Calculations with PBE in GPAW 26.7.0 were used to find the biaxial strain in the (0001) plane at which Al2SbP (R3m) has a density of 3.452 g/cm³, within 0.005 g/cm³. Calculations are available only at -1, -0.5, 0, +0.5 and +1 %.

A first calculation at +0.5 % yielded 3.377 g/cm³. So far the result is too low. It is known that stretching a crystal usually lowers its density. The search therefore moves to 0 %. There the value is 3.403 g/cm³. A linear estimate from the last two runs places the target near -0.94 %. We used the nearest available setting, -1 %, and obtained 3.454 g/cm³. This meets the tolerance. In total, the search required three runs.